Using PBE in GPAW 26.7.0, I searched for the biaxial strain in the (001) plane at which KNaBr2F8 (I422) has an in-plane stress of 0.584 GPa, to within 0.100 GPa. The available runs cover -3, -1.5, +1.5 and +3 % and nothing in between.

My first calculation is at +3 %. It gives 0.982 GPa. At this point the value was too high, and it is known that more stretching needs more tensile stress. Following that, I tried +1.5 %, which gave 0.521 GPa.

That is within the tolerance, so I ended the search here after two runs. By interpolation between runs, the value would be exactly 0.584 GPa at about +1.70 %.